This entry records a search for the strain along [0001] under uniaxial stress that brings the volume per atom of Hg8Se3S5 (P3m1) to 26.678 Å³, with a tolerance of 0.010 Å³. Each run uses PET-OMAD-S in UPET. Results can only be obtained for -0.8, 0, +0.8 and +1.6 %.

A first run at 0 % yields 26.597 Å³. At this stage the result is too low. It is known that stretching a crystal usually gives it more volume, so the search moved to +0.8 %, which gave 26.673 Å³. The result is within the tolerance, and no further runs are needed.